The aim is to find which of 11 crystals of space group C222 has a band gap of 5.99 eV, within 0.20 eV. The band gap is calculated for one candidate at a time with PBEsol in ABINIT.

For each candidate, the mean nearest-neighbour distance was already available from earlier calculations:

\begin{tabular}{lr}
\hline
candidate & mean nearest-neighbour distance (Å) \\
\hline
Ca2YTaF12 & 2.082 \\
TiMo2Si6 & 2.513 \\
SiC2O6 & 1.397 \\
TiV2Si6 & 2.487 \\
HfSi2O6 & 1.652 \\
TiTa2Si6 & 2.553 \\
Si2CO6 & 1.479 \\
TiNb2Si6 & 2.558 \\
Zr2HfTiO8 & 2.002 \\
YTaPb2F12 & 2.108 \\
Sr2YTaF12 & 2.108 \\
\hline
\end{tabular}

Among crystals of space group C222, a larger mean nearest-neighbour distance has mostly come with a smaller band gap in earlier results. The search used this to decide which candidate to try. The first calculation, for Sr2YTaF12, gives 4.60 eV. Since the value is too low, the next candidate is Zr2HfTiO8, with a smaller mean nearest-neighbour distance of 2.002 Å. Its result is 3.04 eV. Against the rule of thumb, Zr2HfTiO8 gives a result further from the target. The mean nearest-neighbour distance alone therefore does not decide the outcome, and the search goes on. Since the value is too low, the next candidate is Si2CO6, with a smaller mean nearest-neighbour distance of 1.479 Å. Its result is 5.96 eV. This is within the tolerance, and the search ended after three runs with this crystal.